Al3CoRhRu (Amm2): locating the thickness of a film with (010) faces that yields a chosen density of states near the Fermi level

Target for this series: a density of states near the Fermi level of 0.72 states/eV per atom for Al3CoRhRu (Amm2), within 0.03 states/eV per atom, by adjusting the thickness of a film with (010) faces. Calculations are done with PBEsol in the unnamed plane-wave code. It should be recorded that runs were possible at 4.1, 6.2, 8.3 and 10.3 Å and at no other settings.

A first calculation was made at 10.3 Å. It gave 0.53 states/eV per atom.

Because the first run was made at the extreme setting and its result was too low, the search can proceed in one direction only. The run at 8.3 Å followed and gave 0.72 states/eV per atom. The target is thus met within the tolerance, and the search concludes.